The question: which of 11 crystals that contain zinc has a band gap of 2.174 eV, within 0.090 eV? The band gap is calculated with PBEsol in GPAW, for one candidate at a time. Before these calculations, each crystal structure had been relaxed with PBE.

The known values of mean atomic mass for the candidates are as follows.

| candidate | mean atomic mass (u) |
|---|---|
| ZnGa2PbO6 (P-6m2) | 51 |
| Sr3ZnPtO6 (R-3c) | 56 |
| Zn2SnAsP (P4mm) | 71 |
| ZnCd3S4 (P-43m) | 66 |
| Zn3Te2S (P-3m1) | 81 |
| ZnPbS2 (P4/mmm) | 84 |
| MgZnSe2 (P3m1) | 62 |
| Mn2ZnCdS4 (Pm) | 52 |
| TiZn2SnO6 (C2/m) | 39 |
| ZnTe (P6_422) | 96 |
| Na2ZnS2 (P2_1/c) | 35 |

Earlier work on crystals that contain zinc helps here. In those crystals, the band gap mostly falls as the mean atomic mass rises. So we pick candidates accordingly. MgZnSe2 comes first. Its band gap is 1.467 eV. The value falls short. We choose ZnGa2PbO6 next, since its mean atomic mass, 51 u, is lower. It gives 0.000 eV. ZnGa2PbO6 does not follow the rule of thumb. Its result is further from the target. Other things besides the mean atomic mass matter, so we press on. A lower mean atomic mass should bring the value up. So we try Na2ZnS2, at 35 u. The result is 2.186 eV. The search ends here. This crystal is the one.